## Finding a crystal with a chosen electron affinity among sheets that contain sulfur

The target is an electron affinity of 4.563 eV, within 0.050 eV. The candidates are 10 sheets that contain sulfur. One candidate at a time is calculated with rSCAN in VASP 6.6.1. The crystal structures had been relaxed beforehand with PBEsol. Earlier calculations give the band gap of each candidate. The table lists these values.

```
candidate  band gap (eV)
Zr3Se2S4           0.994
NbReMo2S8          1.247
PtSnS4             1.480
GaS                3.014
NbReWMoS8          1.242
WMo2Te2S4          1.622
WMo2Se2S4          1.848
As2S3              2.252
WMoS4              1.932
PtS2               2.047
```

The choice of candidate follows a rule for sheets that contain sulfur. In earlier results, a larger band gap mostly came with a smaller electron affinity.

First, WMo2Se2S4 is calculated. It gives 4.003 eV.

The result falls short. Next comes NbReWMoS8, with a smaller band gap of 1.242 eV. The calculation gives 4.569 eV.

With this result the search is complete after two runs. This crystal is the answer.